The question was at which biaxial strain in the (0001) plane the minimum direct gap of LiCuS (P6_3/mmc) would be 0.717 eV, with a tolerance of 0.010 eV. It was answered by runs with PBE in VASP. At no setting other than 0, +1, +2 and +3 % was a run possible.

The search began at +1 %, where the calculation gave 0.739 eV.

The result was too high, and by itself it could not show the direction to take. A run at +2 % followed and gave 0.681 eV. Neither +1 % nor +2 % gave a result within the tolerance, although the two settings were neighbours and their results enclosed the target of 0.717 eV. Of the two, +1 % was closer, with 0.739 eV. The target would have been reached at about +1.4 % on a straight line between them.